A search was made for the strain along [010] under uniaxial stress at which the mean nearest-neighbour distance of AlGaIn2O6 (Cm) equals 1.9353 Å to within 0.0008 Å, using MACE-MPA-0+D3(BJ) as implemented in MACE 0.3.16. Calculations are available only at -3, -2, -1 and 0 %, so the search is confined to these settings.

The first calculation, at 0 %, gives 1.9449 Å. It is known that stretching a crystal usually moves its atoms apart. As the result so far was too high, the search continued with -2 %, yielding 1.9368 Å. The previous step fell short of the target, so the setting was taken further, to -3 %, where the value is 1.9328 Å. The search thus closes without a match. The results at -3 % and -2 % lie on either side of the target of 1.9353 Å, with -2 % the nearer at 1.9368 Å, but neither is within the tolerance. Joining the two results by a straight line puts the target at approximately -2.4 %.